For Sc2SiGeO7 (Cm), the question is what biaxial strain in the (001) plane gives a band gap of 4.30 eV, within 0.01 eV. Runs at different settings were calculated in CP2K with LDA. The crystal structures used here had been relaxed beforehand with a different method, PBEsol. It should be kept in mind that runs are possible only at -1.6, -0.8, 0, +0.8 and +1.6 %.

The value at -0.8 %, the first setting tried, is 4.43 eV. So far the value is too high, and one run cannot tell which way to go. The second run, at 0 %, gives 4.39 eV. The last two results suggest, using a straight line, that the target lies at about +1.80 %. The run at +1.6 %, the nearest available setting, gives 4.30 eV. Since this lies within the tolerance, no further runs are needed.